# The longitudinal speed of sound of crystals of space group I4/mmm that contain iridium and the search for a target value

This section identifies which of 8 crystals of space group I4/mmm that contain iridium has a longitudinal speed of sound of 4.35 km/s, within 0.04 km/s. We calculated candidates one by one with PET-OMat-S in UPET. For each candidate, the mean nearest-neighbour distance is known from earlier calculations, as shown in the following table.

| candidate | mean nearest-neighbour distance (Å) |
|---|---|
| Cu3Ir | 2.603 |
| Ir3Ru2Si10 | 2.463 |
| Ni2Ir3Si10 | 2.403 |
| NiIr2Si6 | 2.417 |
| Ni2Cu2Ir | 2.506 |
| Ir2RuSi6 | 2.464 |
| Cu2Ir | 2.583 |
| Pt5Ir4 | 2.750 |

Among crystals of space group I4/mmm that contain iridium, a larger mean nearest-neighbour distance mostly goes with a lower longitudinal speed of sound, according to earlier results. This trend guided the search. The first calculation, for NiIr2Si6, gives 5.33 km/s. To lower the result, we chose Cu3Ir, whose mean nearest-neighbour distance is larger (2.603 Å). This gives 4.46 km/s. The value is too high. The next candidate, Pt5Ir4, has a larger mean nearest-neighbour distance of 2.750 Å and gives 4.33 km/s. It is therefore the crystal we were looking for. The search took three runs.